I search for the biaxial strain in the (0001) plane that gives ZrSe2 (CdI2 type) a minimum direct gap of 1.12 eV, within 0.01 eV. The runs use r2SCAN in VASP. The geometries are those relaxed with PBE+D3(BJ), a separate step with another method. Keep in mind that the setup allows -1, 0, +1 and +2 % and nothing else.

The first result, at 0 %, is 1.21 eV. Too high so far, and one point does not show which way to move. A second run at +2 % gives 1.08 eV.

A straight line through the last two results points to about +1.4 %. I run +1 %, the closest setting available, and it gives 1.15 eV. Although 1.12 eV falls between the results for the neighbouring settings +1 % and +2 %, neither of them comes within the tolerance, so the search ends without a match. Of the two, +1 % comes closest with 1.15 eV, and interpolating linearly between them puts the target near +1.4 %.

Here are all of those runs in one table, in the order I made them.

| strain (%) | minimum direct gap (eV) |
|---|---|
| 0 | 1.21 |
| 2 | 1.08 |
| 1 | 1.15 |